### Search over biaxial strain in its plane for a chosen effective electron mass of Mo2Se3S (single layer)

The effective electron mass of Mo2Se3S (single layer) depends on the biaxial strain in its plane, and r2SCAN runs in GPAW are used to find where it reaches 0.453 mₑ, within 0.008 mₑ. Only the settings -1.6, -0.8, 0, +0.8 and +1.6 % are supported for runs.

Starting at 0 %, the run returns 0.496 mₑ. The result lies above the target. To find the direction, a second run at −0.8 % is needed, and it gives 0.537 mₑ. Drawing a straight line through the last two results puts the target near +0.84 %. The next run uses +0.8 % and gives 0.470 mₑ. The direction was right, the step too small. Continuing to +1.6 % gives 0.450 mₑ. This is within the tolerance of the target, and the search ends after four runs. Exactly 0.453 mₑ would follow at about +1.480 %, by interpolation between the runs.